**A target elastic constant C44 among crystals that contain platinum**

We search 8 crystals that contain platinum for an elastic constant C44 of 37.8 GPa, within 2.0 GPa, running vdW-DF-cx in SIESTA 5.4.2 for one candidate at a time.

The table below lists the volume per atom for each candidate, taken from earlier calculations.

```json
[
  {"candidate": "PtTe2", "structure": "CdI2 type", "volume per atom (Å³)": 25.19},
  {"candidate": "Li2InPt", "structure": "F-43m", "volume per atom (Å³)": 16.13},
  {"candidate": "YPt3", "structure": "Cu3Au type", "volume per atom (Å³)": 16.94},
  {"candidate": "LiIn2Pt", "structure": "Heusler", "volume per atom (Å³)": 17.88},
  {"candidate": "LiMgPtSn", "structure": "F-43m", "volume per atom (Å³)": 17.06},
  {"candidate": "PtSeS", "structure": "P3m1", "volume per atom (Å³)": 19.23},
  {"candidate": "HfPtSi", "structure": "half-Heusler", "volume per atom (Å³)": 18.59},
  {"candidate": "Fe3Pt", "structure": "Cu3Au type", "volume per atom (Å³)": 12.44}
]
```

The choice is guided by earlier results for crystals that contain platinum, where a larger volume per atom mostly went along with a lower elastic constant C44. The first candidate is LiIn2Pt, with an elastic constant C44 of 55.9 GPa. The last value is too high. A larger volume per atom points to PtSeS, at 19.23 Å³, which gives 38.9 GPa. That matches the target within the tolerance. This crystal is the one we were looking for.